This search looked for a crystal among 15 films with (110) faces whose ionisation energy was 6.73 eV to within 0.10 eV. Each candidate was calculated separately with PBEsol in the unnamed plane-wave code.

Values of band gap for each candidate, taken from earlier calculations, were as follows.

```
candidate      crystal structure                    film  band gap (eV)
SnSiO4(110)               C222_1                  15.3 Å          2.594
HgZnTe2(110)               I-42d                   8.9 Å          1.141
GeO2(110)                 rutile                  15.7 Å          1.438
La2SeNF(110)                C2/m                  15.1 Å          2.082
SrF2(110)               fluorite                  10.2 Å          5.603
K2O(110)            antifluorite                   4.5 Å          1.013
SiS2(110)                  I-42d                  11.7 Å          2.393
YSc4AlN6(110)                  –  9 Å, Al at the surface          0.222
Cs3AlF6(110)               Fm-3m                   9.8 Å          5.057
GaN(110)             zinc blende                   9.5 Å          1.590
Y2Si2O7(110)                C2/m                  10.7 Å          4.282
In2SbAs(110)               I-42d                   6.7 Å          0.197
Pb2SeS(110)                 P2/m                  11.0 Å          0.650
ThGeO4(110)             I4_1/amd                  12.8 Å          3.463
YPO4(110)               I4_1/amd                   7.3 Å          4.737
```

Candidates were picked using a trend seen in earlier results for films with (110) faces, where those with a larger band gap mostly showed a higher ionisation energy.

The first candidate was GaN(110), with an ionisation energy of 5.84 eV. Being too low, the value called for a crystal with a larger band gap. SnSiO4(110), at 2.594 eV, was chosen and gave 8.31 eV. A straight line through the last two results put the target at a band gap of about 1.952 eV. Of the remaining candidates, La2SeNF(110) came nearest, with 2.082 eV, and it gave 4.38 eV. A straight line through the last two results gave about 2.388 eV for the band gap at the target. The candidate left closest to this was SiS2(110), at 2.393 eV, and it gave 6.73 eV. This crystal met the tolerance, and the search ended with it. In total, four runs were made.